**The pressure at which Ti3Co3Si2Ge (P-62m) reaches a given mean nearest-neighbour distance**

Target: a mean nearest-neighbour distance of 2.374 Å for Ti3Co3Si2Ge (P-62m), within 0.002 Å. Variable: pressure. Method: PBE in Quantum ESPRESSO 7.5. Only the following settings are available: 0, 3, 6 and 12 GPa.

A first calculation at 6 GPa yields 2.394 Å.

Because pressure usually brings the atoms closer together and the current value is too high, the next setting to try is 12 GPa. This yields 2.373 Å.

The tolerance is met. The search stops here.